Which biaxial strain in the (001) plane brings the density of K3TaO8 (I-42m) to 3.858 g/cm³, within 0.008 g/cm³? Calculations with PBEsol, done in VASP 6.6.1, settle this. Runs are possible only at -1.6, -0.8, 0, +0.8 and +1.6 %.

Run 1 is at 0 %. It gives 3.936 g/cm³. Result so far: too high. From physics, stretching a crystal usually lowers its density. The search therefore continues with +1.6 %, which gives 3.852 g/cm³. The result is close enough to the target. No further run is needed.